We sought the share of Se replaced by Te at which the lattice parameter a of ZnCdSe2 (R3m) reaches 4.365 Å, within 0.010 Å, using PBEsol calculations in VASP. Only the settings 0, 25, 50, 75 and 100 % are accessible in the present set of runs.

A first calculation at 100 % results in 4.438 Å.

50 % was tried next, because the first run, made at the end of the range of settings, gave a value that was too high and left candidates on one side only. It gave 4.305 Å.

At 75 %, the setting closest to the linear estimate of 73 %, the result is 4.370 Å.

The result agrees with the target of 4.365 Å within the tolerance, so the search stopped here.